I want to find the biaxial strain in the (100) plane at which Ga2O3 (C2/m) has a maximum zone-centre phonon frequency without LO shift of 786.64 cm⁻¹, within 2.00 cm⁻¹. For this, I run r2SCAN calculations in the unnamed code. My calculations are restricted to the settings -2.4, -1.2, 0, +1.2 and +2.4 %, so I cannot evaluate any value in between.

My first calculation is at 0 %, with a result of 761.53 cm⁻¹.

This is too low. With only one run, I cannot tell which way to go, so I try +2.4 % next. It gives 736.37 cm⁻¹.

A straight line through the last two runs reaches the target at about −2.4 %. The nearest available setting is −2.4 %, which gives 785.55 cm⁻¹.

This is close enough to 786.64 cm⁻¹, so no further run is needed.